## Finding the pressure at which InAlN2 (P3m1) has the band gap we want

Take InAlN2 (P3m1). We change its pressure until the band gap is 0.962 eV, within 0.005 eV. The calculations are PBE, done in VASP. Nothing between the listed points is computed. The available settings are 0, 1.5, 3, 4.5 and 6 GPa.

First try: 0 GPa. That gives 0.875 eV. At the extreme setting used first, the computed value is too low. The remaining settings lie on a single side, and 3 GPa is taken next. It gives 0.929 eV. A linear estimate from the last two points puts the target near 4.8 GPa. We run at 4.5 GPa, the closest available setting. That gives 0.953 eV. That step went the right way, but not far enough. So we go further, to 6 GPa. It gives 0.976 eV. So no available setting meets the target of 0.962 eV. The neighbours 4.5 GPa and 6 GPa bracket it. Both results miss the tolerance. The nearer one is 4.5 GPa, giving 0.953 eV. A linear estimate puts the target at about 5.1 GPa.